We want the pressure that brings the lattice parameter c of Rb12IBr10Cl (C2/m) to 11.13 Å. A deviation of up to 0.04 Å is accepted. The runs use PBEsol, in GPAW. We can only run the calculations at 0, 1.5, 3 and 4.5 GPa.

A first calculation at 0 GPa gives 11.53 Å.
The result so far is too high. Physics gives a guide here: pressure usually shortens the lattice parameters. Following it, we choose 1.5 GPa and obtain 11.26 Å.
Right direction, too small a step. The next run is at 3 GPa, further on, and gives 11.06 Å.
Here no setting is good enough. The target, 11.13 Å, lies between the results for 1.5 GPa and 3 GPa, which are neighbours. Both are outside the tolerance. Of the two, 3 GPa comes closest with 11.06 Å. Interpolating linearly, the target would be reached at about 2.5 GPa.